At which number of layers does the electron affinity of GeS (Pnma) come to 3.588 eV, within 0.010 eV? We run optB86b-vdW calculations in VASP to find out. We relax the crystal structures with rVV10 before these calculations. We restrict the search to 1, 2, 3 and 4 layers, since the setup allows runs at these settings only.

At 1 layer, the first calculation yields 3.413 eV.

Because the first run starts at the end of the available range and falls short of the target, the search continues only on the remaining side. Setting 2 layers follows and yields 3.586 eV.

The value is close enough to 3.588 eV, so no further runs follow.